A target shear modulus among crystals of space group Pm-3m that contain tellurium

There are 13 crystals of space group Pm-3m that contain tellurium to choose from, and the target is a shear modulus of 18.47 GPa, within 1.00 GPa. Each candidate gets its own PBEsol calculation in VASP.

Previous calculations supply the mean nearest-neighbour distance for all of the candidates, collected here.

```
candidate  mean nearest-neighbour distance (Å)
Ba3SrTe4                                3.4357
Ge4Te3Se                                2.9137
Ca4Te3S                                 3.0810
ZnSn3Te4                                3.0743
Mg4TeS3                                 2.6998
La4TeS3                                 2.9904
Ba4TeS3                                 3.2565
Sr4TeS3                                 3.0828
La4P3Te                                 3.0441
Sr4Te3O                                 3.1956
Ge3SnTe4                                3.0038
Ba4Te3S                                 3.4084
Ca4TeS3                                 2.9175
```

Guided by earlier results for crystals of space group Pm-3m that contain tellurium, the search relies on the finding that those with a larger mean nearest-neighbour distance mostly show a lower shear modulus.

The first candidate is Sr4TeS3, and its shear modulus comes out as 29.95 GPa.

Too high, then. Next is Ba4TeS3, whose mean nearest-neighbour distance of 3.2565 Å is larger, and it yields 23.30 GPa.

A linear estimate aims at a mean nearest-neighbour distance of about 3.3827 Å, and Ba4Te3S, at 3.4084 Å, is the nearest candidate remaining. It gives 19.32 GPa.

That matches the target of 18.47 GPa, so this crystal is the one sought.